# Searching crystals that contain tellurium for a crystal with the density I need

Here 10 crystals that contain tellurium are screened for a density of 8.7 g/cm³, with a tolerance of 0.2 g/cm³, by calculating one candidate after the other with MACE-MPA-0 in MACE. The table below gives the mean atomic mass of each candidate, which is already available.

| candidate | mean atomic mass (u) |
|---|---|
| Sc6CoTe2 (P-62m) | 64.87 |
| Mg4TeO7 (F-43m) | 28.07 |
| Ni2CuTeO6 (R3) | 40.45 |
| SrCaTe2 (P4/mmm) | 95.72 |
| ReTe2 (Pa-3) | 147.14 |
| GaInTeSe (P4/mbm) | 97.78 |
| Sr6TeCN2 (P4/mmm) | 69.33 |
| Mg6Te5Se (P31m) | 71.90 |
| Mg5TeSeS3 (Imm2) | 42.43 |
| PdTe (NiAs type) | 117.01 |

The choice of candidates is guided by earlier results for crystals that contain tellurium, in which a higher mean atomic mass has mostly gone together with a higher density.

SrCaTe2 was calculated first and gives a density of 4.5 g/cm³. The value falls short, so the next choice is ReTe2, whose mean atomic mass of 147.14 u is higher. Its result is 10.5 g/cm³. As the result lies above the target, the search continues with PdTe, where the mean atomic mass is lower at 117.01 u, and obtains 8.7 g/cm³. This is the one we were after, which ends the search after three runs.